This search looks for the share of Ag replaced by Na at which the band gap of KAg3Se2 (C2/m) equals 0.93 eV, with a tolerance of 0.01 eV. The calculations are done with PBE+D3 in CP2K. Relaxation of the structures was done separately, with PBE, before the present calculations. No setting other than 0, 33.3, 50, 83.3 and 100 % is available for a run.

Starting at 0 %, the calculation returns 0.00 eV. A value too low at the extreme setting leaves settings on one side only. Of these, 50 % comes next. Its result is 0.93 eV. This meets the tolerance. The search is complete.